Searching crystals of space group Fm-3m for a given Young's modulus

A crystal is sought among 13 crystals of space group Fm-3m whose Young's modulus lies within 10.00 GPa of 270.98 GPa. The candidates are calculated in turn with PBEsol, run in the unnamed plane-wave code. For each candidate, the table lists the volume per atom obtained in earlier calculations.

| candidate | volume per atom (Å³) |
|---|---|
| TiPd7 | 14.5 |
| AgPt7 | 15.1 |
| Ni7Cu | 10.5 |
| Ca6SiGeN2 | 21.4 |
| TiRh7 | 13.6 |
| Y6Al2C | 24.5 |
| SrNb2PbO6 | 13.1 |
| K2NbRuO6 | 12.0 |
| Rh7Sn | 14.1 |
| CoPt7 | 14.6 |
| Ca2TaAlO6 | 11.2 |
| Ba2TaGaO6 | 12.9 |
| Sr2SiGeO6 | 10.3 |

For crystals of space group Fm-3m, earlier results suggest that a larger volume per atom usually comes with a lower Young's modulus, so the choice follows that trend.

1. The first candidate is SrNb2PbO6. Its Young's modulus comes out as 160.89 GPa.
2. A candidate with a smaller volume per atom should bring the value up. The next one is Sr2SiGeO6, whose volume per atom is 10.3 Å³, and it gives 344.52 GPa.
3. A linear estimate places the target near a volume per atom of 11.4 Å³. The next candidate is Ca2TaAlO6 (11.2 Å³), the closest of those remaining, with a result of 275.15 GPa.

This crystal is the one sought, and the search ends.